Which of these 12 crystals of space group Pa-3 has a minimum direct gap of 3.851 eV, give or take 0.200 eV? We work through them one by one with r2SCAN runs in VASP. Below is the mean nearest-neighbour distance per candidate, as found in earlier calculations.

```
candidate  mean nearest-neighbour distance (Å)
MgH2                                    1.9510
MgTe2                                   2.8322
RuTe2                                   2.6666
PtP2                                    2.2522
ZnO2                                    1.6952
BaO2                                    1.8988
SiO2                                    1.8164
PdP2                                    2.2480
AlAs                                    2.4091
SnTe2O6                                 1.8931
AlSb                                    2.6393
SnSe2O6                                 1.7506
```

Earlier work on crystals of space group Pa-3 suggests a rule of thumb: where the mean nearest-neighbour distance is larger, the minimum direct gap is mostly smaller. We follow it here.

We started with AlSb. Its minimum direct gap comes out at 0.318 eV. Below target. Next is SiO2, with a smaller mean nearest-neighbour distance (1.8164 Å). Result: 5.353 eV. Going by a linear estimate, the target sits at a mean nearest-neighbour distance of about 2.0619 Å. We ran MgH2 (1.9510 Å), the closest left, and got 3.907 eV. This one fits 3.851 eV within the tolerance, so the search ends here after three runs.